The candidates are 10 crystals that contain bismuth. The goal is a density of 4.463 g/cm³, within 0.300 g/cm³. Each candidate is calculated separately with r2SCAN+SOC in the unnamed code. The search uses the known mean atomic mass of each candidate, given below.

| candidate | structure | mean atomic mass (u) |
|---|---|---|
| In5Au6Bi | R32 | 163.7 |
| LaPdBiSb | P4/nmm | 144.0 |
| Al2InBiAs2 | P3m1 | 87.9 |
| LiBi | P4/mmm | 108.0 |
| Li9Bi2Sb | Immm | 50.2 |
| InAu6Bi5 | R32 | 195.1 |
| NaBi | P4/mmm | 116.0 |
| SrBiIO2 | Cmcm | 91.1 |
| Li2AgBi | F-43m | 82.7 |
| Sr4Sn2BiSbP4 | I4mm | 86.9 |

In earlier results for crystals that contain bismuth, the mean atomic mass and the density mostly rise together. Candidates with a higher mean atomic mass are therefore expected to have a higher density. This guides the choice.

The first candidate is Sr4Sn2BiSbP4. Its density comes out as 4.932 g/cm³. Since the value is too high, the next crystal needs a lower mean atomic mass. Li2AgBi has a mean atomic mass of 82.7 u. Its calculated value is 6.990 g/cm³. The result for Li2AgBi does not follow the rule of thumb. It lies further from the target. Other factors besides the mean atomic mass matter. Since the value is too high, the next crystal needs a lower mean atomic mass. Li9Bi2Sb has a mean atomic mass of 50.2 u. Its calculated value is 4.543 g/cm³. This crystal is the one that was looked for. The search ends here.